For MnAl2O4 (spinel), the biaxial strain in the (001) plane is varied until the mean nearest-neighbour distance equals 1.929 Å within 0.001 Å. All runs use PBEsol in Quantum ESPRESSO. Runs are restricted to the settings -2.4, -1.6, -0.8 and 0 %.

A first run at 0 % gives 1.937 Å. So far the result is too high. It is known that stretching a crystal usually moves its atoms apart. The next setting was therefore -1.6 %, which gave 1.921 Å. A straight line through the last two runs reaches the target at about -0.80 %. The nearest available setting, -0.8 %, gives 1.929 Å. This is within the tolerance of the target, and the search ends.